### Which pressure gives Cu3Pt (Cu3Au type) the right elastic constant C11

So, for Cu3Pt (Cu3Au type): which pressure brings its elastic constant C11 to 253 GPa, to within 1 GPa? We'll work it out with PBEsol, using VASP 6.6.1. Keep in mind that the choices are 0, 1.5, 3 and 4.5 GPa. We can't do a run at any other setting.

First try: 4.5 GPa, which gives 268 GPa. Here the first run already used the outermost setting and landed too high. With only one side left to try, we take 3 GPa, and the result is 260 GPa. A linear estimate based on the last two runs says about 1.7 GPa. The nearest setting we have is 1.5 GPa, giving 252 GPa. That lands inside the tolerance around the target of 253 GPa, so we stop.